GeSnO2 (P4/nmm): setting the band gap by varying the biaxial strain in the (001) plane

The aim is to find the biaxial strain in the (001) plane that brings the band gap of GeSnO2 (P4/nmm) to 0.84 eV, with a tolerance of 0.02 eV. Runs were done with LDA in Quantum ESPRESSO. Geometries were taken from a previous relaxation with rev-vdW-DF2. Only a fixed set of settings can be used for the runs, namely -1.5, -0.75, 0, +0.75 and +1.5 %.

A first calculation was made at 0 %, giving 0.87 eV. Because the value lies above the target and the direction is unknown after one run, a run at +0.75 % followed. It gives 0.95 eV. As the last step moved away from the target, a run at -0.75 % on the opposite side was made. It yields 0.79 eV. The closest result is 0.87 eV, obtained with 0 %, and it is still outside the tolerance. The target of 0.84 eV lies between the results for -0.75 % and 0 %, which are neighbouring settings, so no further setting can be tried. Linear interpolation gives about -0.28 % as the point where the target would be reached.

The runs are summarized in the following table, in chronological order.

\begin{tabular}{lr}
\hline
strain (\%) & band gap (eV) \\
\hline
0 & 0.87 \\
0.75 & 0.95 \\
-0.75 & 0.79 \\
\hline
\end{tabular}